Target: a pressure of 14.7 GPa (tolerance 2.0 GPa) for Pd (bcc), adjusted through the volume per atom. Method: BLYP, VASP 6.6.1. Calculations are available only at 14.521, 15.181, 15.548, 17.161 and 18.482 Å³.

The first run, at 18.482 Å³, gives -10.5 GPa. It is known that a smaller volume means a higher pressure. As the value so far is too low, the next run used 17.161 Å³ and yielded -4.4 GPa. Moving on in the same direction to 15.548 Å³ gives 9.2 GPa. The last two results, connected by a straight line, meet the target at about 14.90 Å³. At 15.181 Å³, the closest available setting, the result is 13.9 GPa. With this result inside the tolerance, the search is complete. It required four runs.